At which biaxial strain in the (0001) plane does the volume per atom of WMoSe2S2 (P-6m2) come to 18.426 Å³, within 0.070 Å³? To answer this, rev-vdW-DF2 calculations are run in CP2K at several settings. Calculations are possible at -3.6, -2.4, -1.2 and 0 %. Settings in between these values are not covered.

At −3.6 %, the first calculation gives 18.290 Å³.

So far the value is too low. It is known that stretching a crystal usually gives it more volume, and this points to −2.4 % as the next setting. The run there returns 18.644 Å³. No available setting meets the tolerance. The neighbouring settings −3.6 % and −2.4 % give results on either side of 18.426 Å³, and of the two, −3.6 % comes closest with 18.290 Å³. Interpolating linearly between them places the target near −3.1 %.